Calculations with PBEsol in VASP are used to identify which of 12 crystals that contain arsenic reaches a band gap of 0.271 eV, within 0.060 eV. The candidates are treated one at a time. The following table gives the formation energy for every candidate, taken from earlier calculations.

| candidate | structure | formation energy (eV/atom) |
|---|---|---|
| Mg2ZnAs2 | I4/mmm | −0.2499 |
| CdAgAsS3 | Cc | −0.2843 |
| BAsO4 | I-4 | −1.7628 |
| Al3BAs2P2 | P3m1 | −0.2677 |
| Al4Sb3As | P3m1 | −0.1571 |
| TaBe2SbAs4 | Pmm2 | 0.1228 |
| Na3AsS4 | P-42_1c | −0.7732 |
| Ga8As5P3 | R3m | −0.3384 |
| Al4Ga4As5N3 | Pm | −0.3330 |
| Al5As2P3 | C2 | −0.5160 |
| GaInAsP3 | P3m1 | −0.0322 |
| Al6Sb5As | P-62m | −0.0276 |

Among crystals that contain arsenic, previous calculations indicate that a higher formation energy usually goes with a smaller band gap. This trend informs which candidate to examine next. Beginning with Al3BAs2P2, the band gap is found to be 0.584 eV. Since the value is too high, the next candidate should have a higher formation energy. Al4Sb3As, with −0.1571 eV/atom, gives 0.247 eV. This crystal is therefore the one sought, and the search ends here.